Task: find which of 11 crystals of three elements has a maximum zone-centre phonon frequency without LO shift of 541.27 cm⁻¹, within 20.00 cm⁻¹. The maximum zone-centre phonon frequency without LO shift is calculated for one candidate at a time with MACE-MPA-0 in MACE 0.3.16.

The mean atomic mass is available for all candidates beforehand:

| candidate | structure | mean atomic mass (u) |
|---|---|---|
| HfTiN2 | P-6m2 | 63.59 |
| BaNb6O16 | Amm2 | 41.34 |
| AlGa4Sb5 | I-4 | 91.47 |
| Ti4VN5 | R-3m | 31.24 |
| Pd4SiGe | P-6m2 | 87.73 |
| Si5Sn2C | Cmm2 | 48.73 |
| Hf2Ga3Au3 | Amm2 | 144.63 |
| Fe2Pd3Pt3 | P4mm | 127.02 |
| VMnAs2 | P-3m1 | 63.93 |
| CoRuSn4 | P4/mmm | 105.81 |
| Cu3AgRh2 | Pm | 84.05 |

Within crystals of three elements, candidates with a higher mean atomic mass have mostly shown a lower maximum zone-centre phonon frequency without LO shift in earlier results, which directs the selection.

1. The first candidate is Fe2Pd3Pt3, with a maximum zone-centre phonon frequency without LO shift of 206.12 cm⁻¹.
2. This is too low, so the next candidate has a lower mean atomic mass: VMnAs2, with 63.93 u. It gives 236.69 cm⁻¹.
3. Too low. A candidate with a lower mean atomic mass is next, Ti4VN5 (31.24 u), which gives 548.77 cm⁻¹.

With this crystal the target 541.27 cm⁻¹ is met, and the search ends after three runs.